Which of the crystals that contain titanium has the wanted refractive index

Which of 9 crystals that contain titanium has a refractive index of 2.53, within 0.02? Candidates are calculated one by one with PBE in VASP 6.6.1.

Candidates and their band gap, from earlier calculations:

| candidate | band gap (eV) |
|---|---|
| TiO2 (I4_1/amd) | 2.10 |
| BaSrTi2O6 (Fm-3m) | 1.75 |
| K3TiF7 (P4/mbm) | 3.19 |
| Hf2TiSiO8 (I-4m2) | 3.67 |
| TiSnO4 (I-4m2) | 2.32 |
| TiTaAlO6 (P4_2nm) | 1.97 |
| Ca2TiSnO6 (Pmm2) | 2.61 |
| SrTiO3 (Amm2) | 2.01 |
| BaTi2PbO6 (Pmm2) | 2.10 |

In earlier results on crystals that contain titanium, band gaps and refractive indices mostly move in opposite directions: a larger band gap, a lower refractive index. That guides the choice. First up: BaTi2PbO6. Result: 2.40. Below target, so BaSrTi2O6 is chosen for its smaller band gap of 1.75 eV. It yields 2.56. Joining the last two results by a straight line points to a band gap of roughly 1.82 eV. TiTaAlO6 lies nearest with 1.97 eV and yields 2.40. In total, three runs were made. Following the rule that guided the search, the results point to a band gap between 1.75 eV and 1.97 eV. No untried candidate has a band gap there. The closest one was BaSrTi2O6, at 2.56. This ends the search without a match.